Adjusting strain along [11-20] under uniaxial stress to reach a target density in Bi (R-3m)

For Bi (R-3m), the question is which strain along [11-20] under uniaxial stress gives a density of 9.502 g/cm³, with a tolerance of 0.006 g/cm³. The runs use PET-OMat-S in UPET. Calculations are available only at -1.5, -0.75, 0, +0.75 and +1.5 %.

A first run at 0 % yields 9.475 g/cm³. So far the value is too low. It is known that stretching a crystal usually lowers its density, and this points to −0.75 % as the next setting. The calculation there gives 9.503 g/cm³. The result is within the tolerance, and with that the search is complete after two runs. To hit exactly 9.502 g/cm³, interpolation between the runs suggests a setting of about −0.723 %.